This entry finds the biaxial strain in the (001) plane at which the elastic constant C33 of ScAlN2 (P4/nmm) reaches 462.4 GPa, within 2.0 GPa. Calculations with PBEsol in Quantum ESPRESSO 7.5 supply each value. Only the settings 0, +0.8, +1.6 and +2.4 % are available for this search.

A first run at 0 % returns 434.1 GPa.

The first result, from a setting at the end of the range, lies below the target. The remaining settings all lie on one side, and the search picks +0.8 % from them. This run returns 448.0 GPa.

The last two runs, joined by a straight line, point to about +1.63 %. The search takes +1.6 %, the nearest available, and obtains 461.8 GPa.

With this result inside the tolerance, the search concludes after three runs.